### Tuning the shortest interatomic distance of Ba2TaBiO6 (R-3) by pressure

At which pressure does the shortest interatomic distance of Ba2TaBiO6 (R-3) come to 2.000 Å? The tolerance is 0.001 Å. Runs are done with PBEsol in the unnamed code. Calculations can be done for -2, -1, 0, 0.3, 1.5, 3, 5, 7.5 and 10 GPa and for no other settings.

The first run is at 10 GPa. It gives 1.967 Å. The value so far is too low. It is known that pressure usually brings the atoms closer together. So the next setting is 5 GPa. It gives 1.979 Å.

By a straight line through the last two results, the target lies near -3.75 GPa. -2 GPa is the closest setting available. It yields 1.999 Å. The target was 2.000 Å. This result is within the tolerance. No further runs are needed.